### Finding the share of Se replaced by S that gives MgZn2CdSe4 (Cm) the wanted band gap

For MgZn2CdSe4 (Cm), we search for the share of Se replaced by S that gives a band gap of 1.563 eV, within 0.030 eV. Each run uses PBEsol in GPAW 26.7.0. We can run the calculations only at 0, 25, 50, 75 and 100 %.

We start at 75 % and get 1.640 eV. This is too high, and one run does not show which way to go, so we try 25 % next. It gives 1.304 eV.

The target lies between the results at 25 % and 75 %, so we try 50 %, which lies between them. It gives 1.561 eV. This meets the target of 1.563 eV within the tolerance, which ends the search after three runs.